### Search among films with (100) faces for a target ionisation energy

Target: an ionisation energy of 5.9 eV, within 0.1 eV. Candidates: 9 films with (100) faces. Method: PBE in CP2K, one candidate per run. Before these calculations, all structures had been relaxed with PBEsol.

Previous calculations provide the following band gap for the candidates.

```
candidate       crystal structure             film  band gap (eV)
SiGeSn(100)                  Ima2  8.2 Å, H-capped           0.96
ScInN2(100)                  C2/m           20.6 Å           1.58
LaYV2O8(100)                I-4m2            7.3 Å           3.12
In3As2N(100)                 Imm2            6.0 Å           0.67
HfTiO4(100)                  C2/m            5.0 Å           2.32
NbAlO4(100)                  C2/m            5.8 Å           3.62
Sr2ZrTiO6(100)               I4/m            5.6 Å           3.61
CaLi2GeO4(100)              I-42m            7.7 Å           3.44
Ag3PS4(100)                Pmn2_1           11.3 Å           1.81
```

Among films with (100) faces, a larger band gap has mostly gone with a higher ionisation energy in earlier results. The search uses this as a guide. The first candidate is SiGeSn(100). Its ionisation energy comes out as 4.5 eV. Since the value is below the target, the search moves to a larger band gap. HfTiO4(100), at 2.32 eV, yields 5.9 eV. The crystal meets the criterion, so no further candidate is needed. Total: two runs.